Here we search for the strain along [001] under uniaxial stress that brings the uniaxial stress of In2Ge2O7 (C2/m) to 1.599 GPa, to within 0.300 GPa. Each trial is a calculation with MACE-MPA-0+D3(BJ) in MACE. Only -2.4, -1.2, +1.2 and +2.4 % are available as settings for the runs, and any answer must be chosen from among them.

To get started, we calculate at -2.4 % and obtain -2.985 GPa.

With a value that is too low, we can use what physics tells us to pick the next setting. In this case more stretching needs more tensile stress, which points toward -1.2 %, and that setting gives -1.514 GPa.

From a linear estimate based on the latest two runs, the target should be reached at about +1.3 %. We choose +1.2 % as the nearest setting and obtain 1.554 GPa.

That result is close enough to the target, 1.599 GPa, and the search ends after three runs.